For CdHg2Te3 (Imm2), the aim is an in-plane stress of 0.9 GPa within 0.1 GPa. The biaxial strain in the (001) plane is varied, and each setting is calculated with PBEsol in VASP 6.6.1. We were able to run the calculations at -2.4, -1.2, +1.2 and +2.4 %, and at no other settings.

Starting at -1.2 %, we obtain -0.5 GPa.

With the value too low, the choice of the next setting follows from the fact that more stretching needs more tensile stress. Accordingly, +2.4 % is tried next, and it yields 0.9 GPa.

The result is close enough to the target of 0.9 GPa, and the search stops after two runs.